The task is to find the biaxial strain in the (0001) plane at which WMoSeS3 (P3m1) has a volume per atom of 17.26 Å³, to within 0.03 Å³, using calculations with PBE+D3(BJ) in VASP 6.6.1. The calculations in this exercise can only be run at the following settings: -2.25, -1.5, -0.75 and 0 %.

The first calculation, at -1.5 %, yields 17.48 Å³.

Our current result is too high, and we know that stretching a crystal usually gives it more volume. This tells us which side of the range to search, and the next run, with -2.25 %, gives 17.26 Å³.

That is close enough to the target of 17.26 Å³, and the search stops after two runs.